The target is a minimum direct gap of 5.735 eV, with a tolerance of 0.300 eV, among 16 crystals of two elements. Each candidate is calculated in turn with mBJ in VASP. The geometries come from an earlier relaxation with LDA. Below, each candidate is shown with its mean atomic mass, which is available in advance.

| candidate | structure | mean atomic mass (u) |
|---|---|---|
| AlSb | wurtzite | 74.37 |
| ZnSe | zinc blende | 72.18 |
| Al2O3 | R-3 | 20.39 |
| GaAs | Pa-3 | 72.32 |
| Si7Ge | R3m | 33.65 |
| GeO2 | P3_121 | 34.88 |
| Al2Te3 | Cc | 87.35 |
| TiO2 | I4_1/amd | 26.62 |
| Sn3N4 | P31c | 58.88 |
| ZrSe2 | P4_2/nmc | 83.06 |
| HfO2 | P4_2/nmc | 70.16 |
| SiO2 | Fd-3m | 20.03 |
| SiC | R3m | 20.05 |
| Al2O3 | C2/m | 20.39 |
| ZrO2 | P4_2/nmc | 41.07 |
| CO2 | Fd-3m | 14.67 |

For crystals of two elements, earlier results suggest that the minimum direct gap is mostly smaller where the mean atomic mass is higher. Candidates are chosen with this in mind.

Starting with Al2Te3, the calculation gives 1.831 eV. Since the value is below the target, a candidate with a lower mean atomic mass is chosen: Sn3N4, at 58.88 u. Its result is 1.673 eV. This does not fit the rule of thumb: the result for Sn3N4 is further from the target, showing that mean atomic mass alone does not settle it. The search continues. Since the value is below the target, a candidate with a lower mean atomic mass is chosen: SiO2, at 20.03 u. Its result is 8.948 eV. Following a straight line through the previous two results, a mean atomic mass of about 37.19 u should hit the target. The candidate nearest to that is GeO2 (34.88 u), giving 5.882 eV. This is the crystal that was looked for, so the search ends here.